It is to be determined at which biaxial strain in the (001) plane a mean nearest-neighbour distance of 1.842 Å ± 0.002 Å is obtained for WO3 (P4/nmm). PBEsol calculations are run in CP2K for this. Runs may be carried out at -1.5, -0.75, 0, +0.75 and +1.5 %, and at no other settings.

At 0 %, a value of 1.823 Å is found in the first run. Because stretching a crystal usually moves its atoms apart, a value that is too low indicates on which side the next setting should lie. The setting +0.75 % was taken and yielded 1.832 Å. The linear estimate from the last two runs is about +1.58 %. At +1.5 %, the closest setting available, 1.841 Å is obtained. Since the tolerance is satisfied, the search stops at this point, after three runs.